Search over biaxial strain in the (001) plane for the minimum direct gap of SiGeO4 (Pmn2_1)

The question was at which biaxial strain in the (001) plane the minimum direct gap of SiGeO4 (Pmn2_1) reached 2.645 eV, within 0.020 eV. It was answered with PBEsol calculations in Quantum ESPRESSO 7.5. Runs were available for 0, +0.8, +1.6 and +2.4 %, and only for these.

A first run was made at +2.4 %. It gave 2.516 eV.

The value from the first run was too low. That run had used an extreme setting, so all remaining settings lay on one side of it, and +1.6 % came next, giving 2.647 eV.

This lay close enough to 2.645 eV, and the search was ended after two runs.